Adjustment of strain along [100] under uniaxial stress to reach a target volume per atom in WMo3 (P2/m)

For WMo3 (P2/m), the strain along [100] under uniaxial stress is sought at which the volume per atom equals 15.881 Å³ within a tolerance of 0.010 Å³. The volume per atom is calculated with PET-OMat-S using UPET. Calculations are available only at 0, +1.5, +3 and +4.5 %.

At +1.5 %, the starting point, the calculation gives 15.971 Å³.

So far the result is too high. It is known that stretching a crystal usually gives it more volume. The search therefore moves to 0 %, and the result there is 15.887 Å³. This is within the tolerance of the target, and the search ends here.